The target is a Fermi velocity of 5.680 ×10⁵ m/s for Ni2SiGe (Pmm2), with a tolerance of 0.010 ×10⁵ m/s. The biaxial strain in the (001) plane is varied between runs, each calculated with PBEsol in PySCF. At settings other than -1, 0, +1 and +2 %, no runs could be done.

The calculation at 0 % serves as a starting point and gives 5.830 ×10⁵ m/s. The result exceeds the target, and one run alone does not show which way the setting should change. A second run at +1 % gives 5.757 ×10⁵ m/s. Drawing a straight line through the two most recent results gives an estimate of about +2.1 %. At the nearest available setting, +2 %, the value is 5.676 ×10⁵ m/s. Since this value satisfies the tolerance, the search terminates after three runs.